The task is to pick from 13 crystals of two elements one whose density is 9.93 g/cm³, to within 0.30 g/cm³. I run PBEsol calculations in GPAW for one candidate after another. The mean atomic mass of each candidate is already known and listed below.

```
candidate,structure,mean atomic mass (u)
OsSe4,C2/m,101.2
Ge3C,P3m1,57.5
Ag3Sb,Cu3Au type,111.3
MnFe3,Cmmm,55.6
SrAg5,P6/mmm,104.5
AgSn,P3m1,113.3
TiV2,cubic Laves,49.9
SnC,rock salt,65.4
W3Mo,P-1,161.9
Mo4C3,Cmmm,60.0
CO2,C2,14.7
TiGe,zinc blende,60.2
Nb3Pt,Pm-3n,118.4
```

Among crystals of two elements, a higher mean atomic mass has mostly gone with a higher density in earlier results, and this guides my choice.

1. For Mo4C3, my first candidate, I obtain 9.09 g/cm³.
2. Too low. I move to a higher mean atomic mass and choose SnC (65.4 u), which gives 8.18 g/cm³.
3. This is against the rule of thumb: SnC lies further from the target. Other factors besides the mean atomic mass matter, so I keep searching. To bring the value up I need a higher mean atomic mass, so I calculate OsSe4 (101.2 u) and find 8.02 g/cm³.
4. With OsSe4 I went further from the target, contrary to the rule of thumb. The mean atomic mass alone does not decide the matter, and I go on. Since that falls short, I pick Nb3Pt, with the higher mean atomic mass of 118.4 u. Its result is 11.68 g/cm³.
5. A straight line through the last two results puts the target at a mean atomic mass of about 110.2 u. Of the crystals left, Ag3Sb comes nearest (111.3 u), and it gives 9.99 g/cm³.

The result is within the tolerance, so this is the crystal I wanted.